To find the pressure that gives W2Mo5 (C2/m) a density of 12.922 g/cm³ (within 0.010 g/cm³), we ran a series of MACE-MPA-0 calculations in MACE 0.3.16. For this question, the choice is limited to 0, 2.5, 5 and 7.5 GPa, since those are the only settings at which runs are possible.

Run 1 is at 0 GPa and yields 12.740 g/cm³.

The current value is too low, and pressure raises the density. This points to 5 GPa as the next setting. The run gives 12.927 g/cm³.

That result is close enough to the target, and the search ends.